Target: an ionisation energy of 5.3 eV, within 0.1 eV, among 8 films that contain gallium. Each candidate is calculated in turn with LDA in GPAW 26.7.0. Structures used here had been relaxed beforehand with PBE. The table below lists the band gap of each candidate, taken from earlier calculations.

```
candidate            crystal structure                    film  band gap (eV)
Ga3As2N(100)                      Imm2                   5.7 Å            0.7
Al2Ga3As3P2(100)                  Imm2                   4.0 Å            1.9
GaInSb2(11-20)                     R3m                   9.1 Å            0.6
GaInP2(11-20)                      R3m                   4.1 Å            1.8
AlGaSbP(11-20)                     R3m                   4.1 Å            1.6
Ga2In2SbAsN2(11-20)                  –  7 Å, Sb at the surface            0.2
GaN(10-10)                    wurtzite                   5.6 Å            1.8
AlGa2As3(010)                     Imm2                  18.3 Å            0.9
```

Guided by earlier results for films that contain gallium, where a larger band gap mostly came with a higher ionisation energy, the search picks candidates accordingly.

A first calculation for GaN(10-10) returns 6.1 eV. The value is above target. A smaller band gap should help, so Ga3As2N(100) (band gap 0.7 eV) was run next and gives 5.3 eV. Since this crystal fits, the search stops after two runs.